### Lattice parameter c of Pb4SeS3 (Pmmm) as a function of share of S replaced by Te

The question is this. At what share of S replaced by Te does the lattice parameter c of Pb4SeS3 (Pmmm) reach 8.439 Å, within 0.030 Å? We answer it with PBEsol calculations in VASP 6.6.1. We can only run the calculations at 0, 33.3, 66.7 and 100 %.

Run one, at 66.7 %, returns 8.838 Å.

The value is above the target. To find out which way to move, we add a run at 0 %. This gives 8.423 Å.

The result falls within the tolerance. No further runs are needed.

To hit 8.439 Å exactly, one would need about 2.6 %, by interpolation between the runs.